For CuAuSn2 (P3m1), the biaxial strain in the (0001) plane is varied until the volume per atom reaches 20.5 Å³ within 0.1 Å³. Each run is an r2SCAN calculation in GPAW. At present, the runs are limited to -3.6, -2.4, -1.2 and 0 %.

At 0 %, the starting run gives 20.8 Å³.

So far the result is too high, and stretching a crystal usually gives it more volume. This points to -1.2 % as the next setting. It gives 20.5 Å³.

Since this lies within the tolerance of the target, no further runs are needed.